Here the task is to tune the thickness of a film with (100) faces until the density of states near the Fermi level of ZrHfCN (Pmn2_1) is 0.478 states/eV per atom, within 0.007 states/eV per atom. The runs are done with r2SCAN+D3(BJ) in the unnamed code. Before these calculations, all structures were relaxed with PBE. The available runs cover 4.8, 6.4, 8.1 and 9.7 Å, and no other settings.

The calculation at 4.8 Å comes out at 0.550 states/eV per atom. With 8.1 Å, the next run gives 0.434 states/eV per atom. This is the only direction left, because the first run used the last setting at one end of the range and its value was too high. We know the target lies between the results at 4.8 Å and 8.1 Å. So we calculate at 6.4 Å, between these two, and obtain 0.477 states/eV per atom. The result is within the tolerance, and the search is finished after three runs.